We set out to find which biaxial strain in the (001) plane gives AlGa2P3 (I-4m2) a minimum direct gap of 1.88 eV, within 0.01 eV, by calculating with PBE+D4 in CP2K. Each structure had first been relaxed with PBEsol, a separate method from that used for the calculations themselves. Any answer has to come from a short list, since runs are available at -1.5, -0.75, 0, +0.75 and +1.5 % and nowhere in between.

The opening run is made at 0 % and returns 1.81 eV.
The value falls short of the target. With only one point, the direction is not yet clear, so we try -1.5 % next, which yields 1.88 eV.
That settles it: -1.5 % gives 1.88 eV, close enough to 1.88 eV, after two runs.